We determine the share of Ge replaced by Si at which the mean nearest-neighbour distance of Ge2SnN4 (Pm) reaches 1.7945 Å, within 0.0030 Å, using PBEsol calculations in the unnamed code. Calculations are available only at 0, 25, 50, 75 and 100 %.

Starting at 0 %, we obtain 1.8798 Å. At the extreme setting the first result was too high, which leaves settings on one side only. The next run, at 50 %, gave 1.8195 Å. The linear estimate from the last two runs places the target near 71 %. We run at 75 %, the closest available setting, and obtain 1.8044 Å. A straight line through the two most recent points meets the target near 91 %. The run at 100 %, the nearest possible setting, yields 1.7966 Å. The result meets the target of 1.7945 Å within the tolerance, ending the search after four runs.